Ti3NbO8 (C2/m): matching a target mean nearest-neighbour distance by varying the share of Ti replaced by Hf

The task was to set the share of Ti replaced by Hf so that Ti3NbO8 (C2/m) had a mean nearest-neighbour distance of 2.00 Å, within 0.01 Å. Calculations with PBE in SIESTA 5.4.2 answered it. We could run the calculations at 0, 33.3, 66.7 and 100 % and at no other settings.

At 66.7 %, the first run gave 2.03 Å.

This was too high. With one run only, the direction was unknown. A run at 100 % gave 2.08 Å.

Fitting a straight line to the last two points gave about 47 %. At 33.3 %, the nearest available setting, the value was 2.01 Å.

That fell within the tolerance. No further run was needed.